Finding the strain along [100] under uniaxial stress that gives Mo4Se7S (Pm) the wanted uniaxial stress

Goal: find the strain along [100] under uniaxial stress at which Mo4Se7S (Pm) has a uniaxial stress of 2.959 GPa, give or take 0.300 GPa. Method: rVV10 in the unnamed plane-wave code. The runs are limited to the following settings: -2, -1, +1 and +2 %.

Run 1 at -1 % comes out at -1.568 GPa. More stretching needs more tensile stress. Given that the value is too low, +2 % is the sensible next setting, and it gives 2.890 GPa. That meets the target of 2.959 GPa within the tolerance. The search is finished.